# Finding the biaxial strain in the (0001) plane that gives Zr2Hf3W3C4 (P3m1) the desired mean nearest-neighbour distance

The aim here is to find the biaxial strain in the (0001) plane at which the mean nearest-neighbour distance of Zr2Hf3W3C4 (P3m1) reaches 2.3736 Å within 0.0020 Å, using PET-MAD-S 1.6 calculations in UPET. Runs are available at 0, +1.2, +2.4 and +3.6 % and at no other settings, which means the setting in question can only be one of these.

Starting at 0 %, the calculation gives 2.3506 Å. It is known that stretching a crystal usually moves its atoms apart. With the current value too low, this pointed the search toward +2.4 %, and the run there gave 2.3744 Å.

This satisfies the tolerance, and the search is complete. Between the runs, a value of exactly 2.3736 Å would correspond to about +2.32 %.